Which of these 10 films with (100) faces has an ionisation energy of 4.88 eV, within 0.09 eV? We calculate the ionisation energy one candidate at a time with PBEsol in VASP 6.6.1. We already have the band gap for all candidates from earlier work, as follows.

| candidate | crystal structure | film | band gap (eV) |
|---|---|---|---|
| Al3InO6(100) | – | 12 Å, In at the surface | 3.120 |
| MgZn5O6(100) | C2 | 9.7 Å | 1.460 |
| YCrO3(100) | Pnma | 8.3 Å | 0.348 |
| Zn3CdO4(100) | – | 11 Å, Cd at the surface | 0.655 |
| In5Bi2P3(100) | I-4m2 | 8.8 Å | 0.154 |
| Ga3In2Sb5(100) | Imm2 | 4.4 Å | 0.974 |
| Be4CdSe5(100) | I-4m2 | 5.6 Å | 0.774 |
| Sc2GeTe3Se(100) | Imm2 | 5.7 Å | 0.625 |
| Cd3TeSeS(100) | Imm2 | 6.5 Å | 1.241 |
| Zn2AgBO4(100) | I-42m | 9.5 Å | 0.695 |

In earlier results for films with (100) faces, those with a larger band gap have tended to show a higher ionisation energy, and we use that to choose the next candidate. First up is In5Bi2P3(100), with an ionisation energy of 4.32 eV. To bring the value up to the target, we chose a crystal with a larger band gap, namely Zn2AgBO4(100) at 0.695 eV. The result is 6.46 eV. The straight line through the last two results reaches the target at a band gap of about 0.296 eV, so YCrO3(100), with 0.348 eV, is next. It comes out at 3.93 eV. A linear estimate from the last two results points to a band gap near 0.478 eV. The nearest remaining candidate is Sc2GeTe3Se(100) (0.625 eV), which gives 4.85 eV. That matches the target of 4.88 eV, so this crystal is our answer and the search is done.